Calculations with PBE+D3 in CP2K were used to determine the biaxial strain in the (111) plane at which the volume per atom of K2NaAlF6 (Fm-3m) reaches 14.30 Å³, within 0.02 Å³. No settings other than -0.75, 0, +0.75 and +1.5 % were considered in the calculations.

The first run, at 0 %, gives 14.02 Å³.

The next run used +0.75 %, which gave 14.17 Å³. This setting was chosen on the side indicated by physics, since stretching a crystal usually gives it more volume and the preceding value was too low.

The target is estimated at about +1.40 % by a straight line through the two latest runs. The nearest setting that can be used is +1.5 %, and it gives 14.31 Å³.

The target 14.30 Å³ is thereby reached within the tolerance, and no further runs were made.